The task is to find, among 16 crystals that contain antimony, a crystal with a maximum zone-centre phonon frequency without LO shift of 178 cm⁻¹, give or take 10 cm⁻¹. Calculations with PET-OMat-S, carried out in UPET, are made for one candidate after another.

The mean atomic mass is already known for every candidate, and the table below lists it.

```
candidate,mean atomic mass (u)
V2AgSb3 (P-4m2),95.8
MnZnSb2 (P4/nmm),91.0
VFeSb (half-Heusler),76.2
Al2SbAs (C222),62.7
AlNi2SbO6 (R3),36.2
In2B2SbAs2P (Pmm2),69.2
NaLi2LaSb2 (P-3m1),69.9
GaIn4Sb3P2 (R3m),95.6
AlGaInSb3 (Pmm2),96.1
Ga3InBSb5 (R3m),94.4
Cs3BiSbCl9 (P3m1),74.9
Al2In3SbAs4 (R3m),82.0
Al4Sb3P (Pmm2),63.0
KLaPt2Sb2 (Pmm2),135.3
SrCaMg4Sb4 (P2/m),71.2
Ge2BiSb3Te8 (Cm),124.3
```

Earlier results for crystals that contain antimony show that those with a higher mean atomic mass mostly have a lower maximum zone-centre phonon frequency without LO shift. This trend guides the choice of which candidate to try next. We start with In2B2SbAs2P, for which the calculation gives 538 cm⁻¹. That result is too high, so a crystal with a higher mean atomic mass comes next: KLaPt2Sb2, whose mean atomic mass is 135.3 u. It gives 185 cm⁻¹. This is within the tolerance around the target of 178 cm⁻¹, so the crystal sought has been found.